Crystals of space group P4/mmm screened by volume per atom

Of 10 crystals of space group P4/mmm, one with a volume per atom of 16.00 Å³, within 0.70 Å³, is sought. Each candidate is calculated in turn with r2SCAN+SOC in VASP.

The mean atomic mass of each candidate is already known:

| candidate | mean atomic mass (u) |
|---|---|
| Sc2AlGaN4 | 30.3 |
| Sn3PbSe3S | 104.0 |
| Nb2CuRu | 87.6 |
| Sc2AlInN4 | 36.0 |
| GeSnTeS | 87.8 |
| Al2CuRu | 54.6 |
| SnPbTe2 | 145.3 |
| Sn3PbSe2S2 | 98.2 |
| Sn3PbSeS3 | 92.3 |
| Pb2SeS | 131.4 |

In earlier results for crystals of space group P4/mmm, the volume per atom is mostly larger where the mean atomic mass is higher. This is used to select among the candidates. First candidate: SnPbTe2, with a volume per atom of 33.61 Å³. Too high, so a crystal with a lower mean atomic mass is next: Al2CuRu, with mean atomic mass 54.6 u. It gives 13.14 Å³. Too low, so a crystal with a higher mean atomic mass is next: Nb2CuRu, with mean atomic mass 87.6 u. It gives 15.61 Å³. The target is 16.00 Å³, and this crystal meets it. Total: three runs.